Using SIESTA and PBEsol+D3(BJ), the ionisation energy of 12 films with (11-20) faces is calculated one candidate at a time until a value of 5.877 eV within 0.040 eV is found. All structures had previously been relaxed using PBE. Earlier calculations give the band gap of every candidate, as listed in the following table.

<table>
<tr><th>candidate</th><th>crystal structure</th><th>film</th><th>band gap (eV)</th></tr>
<tr><td>ZnSiN2(11-20)</td><td>R3m</td><td>7.7 Å</td><td>1.25</td></tr>
<tr><td>MgZn3Se2S2(11-20)</td><td>P3m1</td><td>10.0 Å</td><td>2.35</td></tr>
<tr><td>In5As2P3(11-20)</td><td>R3m</td><td>8.6 Å</td><td>1.14</td></tr>
<tr><td>Mg2SeS(11-20)</td><td>R3m</td><td>8.3 Å</td><td>2.94</td></tr>
<tr><td>AlInCdO4(11-20)</td><td>R3m</td><td>5.0 Å</td><td>0.83</td></tr>
<tr><td>CdHgTeSe(11-20)</td><td>P3m1</td><td>11.4 Å</td><td>0.98</td></tr>
<tr><td>AlInHgO4(11-20)</td><td>R3m</td><td>8.4 Å</td><td>1.06</td></tr>
<tr><td>Al3Ga2Sb4As(11-20)</td><td>R3m</td><td>8.7 Å</td><td>0.79</td></tr>
<tr><td>MgZn2CdO4(11-20)</td><td>P3m1</td><td>6.7 Å</td><td>1.52</td></tr>
<tr><td>GaInP2(11-20)</td><td>R3m</td><td>8.1 Å</td><td>1.36</td></tr>
<tr><td>LiAlO2(11-20)</td><td>R-3m</td><td>7.1 Å</td><td>3.29</td></tr>
<tr><td>B2SbAs(11-20)</td><td>P3m1</td><td>3.6 Å</td><td>1.00</td></tr>
</table>

A trend is known from earlier results for films with (11-20) faces: a larger band gap mostly goes with a higher ionisation energy. It is applied here to guide the choice.

The search starts with Mg2SeS(11-20), which gives 6.200 eV. With the result too high, MgZn3Se2S2(11-20) is calculated next, as its band gap of 2.35 eV is smaller. The value obtained is 5.947 eV. A smaller band gap is sought because the last value is too high. The candidate MgZn2CdO4(11-20) (1.52 eV) is taken and gives 5.868 eV. This crystal is therefore the one sought, and the search ends after three runs.